For TiO2 (Pbcn), the biaxial strain in the (010) plane is varied until the density is within 0.004 g/cm³ of 4.304 g/cm³. The runs use PBEsol in VASP. No runs can be made at settings other than -1, -0.5, 0, +0.5 and +1 %.

The search begins at 0 %, which gives 4.349 g/cm³. The value so far is too high. Since stretching a crystal usually lowers its density, the next setting is +0.5 %, which gives 4.327 g/cm³. A linear estimate based on the last two runs gives roughly +1.02 %. The next run uses +1 %, nearest to that, and yields 4.306 g/cm³. This is within the tolerance, and the search ends here.